The strain along [1-100] under uniaxial stress is varied until the calculated minimum direct gap of Na2HfMoO6 (R3) comes within 0.010 eV of 1.537 eV. All runs use PBEsol in VASP 6.6.1. Runs are restricted to the settings 0, +0.5, +1 and +1.5 %.

A first calculation at +1 % gives a value of 1.782 eV. With the value too high and the trend unknown, the next run is placed at +1.5 %, giving 1.539 eV. The target of 1.537 eV is reached at +1.5 %, with a value of 1.539 eV. This completes the search after two runs.